Using VASP with PBEsol, 9 crystals that contain chlorine are screened one at a time for an effective hole mass of 0.68 mₑ, within 0.06 mₑ. Below are the candidates with their minimum direct gap, obtained in earlier calculations.

| candidate | minimum direct gap (eV) |
|---|---|
| K3Na2Cl5 (Immm) | 4.926 |
| Ca2PCl (R-3m) | 1.635 |
| CsCdCl3 (cubic perovskite) | 2.239 |
| Cu4I3Cl (P-43m) | 0.897 |
| Rb2Ge2Br3Cl3 (P-4m2) | 0.347 |
| MgAg6Cl8 (Fm-3m) | 0.985 |
| K4ScTaCl12 (R-3m) | 1.611 |
| Cs2CdCl4 (I4/mmm) | 3.602 |
| Ag2ICl (P3m1) | 0.812 |

For crystals that contain chlorine, earlier results link a larger minimum direct gap to a larger effective hole mass in most cases. The choice of candidates follows that trend.

Run 1: Cu4I3Cl, with 0.43 mₑ. Next, K4ScTaCl12, picked for its larger minimum direct gap of 1.611 eV because the last value was too low. It returns 2.06 mₑ. The next choice follows a straight line through the last two results, which reaches the target at a minimum direct gap near 1.007 eV. Nearest remaining is MgAg6Cl8 (0.985 eV), with 0.66 mₑ. Since this crystal fits, the search stops after three runs.